**Which pressure gives InCu3O2 (R-3m) the lattice parameter a I want**

This page records a search for the pressure that brings the lattice parameter a of InCu3O2 (R-3m) to 5.4525 Å (tolerance 0.0100 Å), using PBEsol in SIESTA. I have 0, 2.5, 5, 7.5 and 10 GPa to choose from when setting up runs, and nothing in between.

The first run, at 0 GPa, gives 5.7393 Å. The result so far is too high. Since pressure usually shortens the lattice parameters, I moved to 5 GPa, which gives 5.5774 Å. The linear estimate from the last two points is about 8.9 GPa. I ran the closest available setting, 10 GPa, and got 5.4583 Å. This meets the target of 5.4525 Å within the tolerance, and I stopped after three runs.